**Finding the biaxial strain in the (100) plane that gives WP2 (C2/m) a set in-plane stress**

At which biaxial strain in the (100) plane does the in-plane stress of WP2 (C2/m) reach -4.689 GPa, within 0.800 GPa? PBEsol calculations in VASP answer this. Runs can be done only at -2, -1, +1 and +2 %.

Starting point: -2 %, giving -8.598 GPa.

The current result is too low. Because more stretching needs more tensile stress, the step goes to +1 %. It gives 3.907 GPa.

A linear estimate based on the last two runs gives about -1.1 %. The closest setting available is -1 %, with -4.185 GPa.

That meets the target -4.689 GPa within the tolerance. Search complete after three runs.

The table lists all runs described above in the order in which they were made.

| strain (%) | in-plane stress (GPa) |
|---|---|
| -2 | -8.598 |
| 1 | 3.907 |
| -1 | -4.185 |